We now use GPAW and PBEsol to find out at what strain along the line at right angles to a shortest lattice vector under uniaxial stress the ionisation energy of ZrPtS4 (single layer) comes to 5.92 eV, allowing a tolerance of 0.01 eV. Only the following settings are available for the runs: -2, -1, 0, +1 and +2 %.

Our first calculation is at +2 %. The result is 6.05 eV. Our first run sat at one end of the range of settings, and the value it gave was too high. The only way forward is towards the other end, so we try 0 % next and obtain 5.92 eV. This lies within the tolerance, so the search is finished after two runs.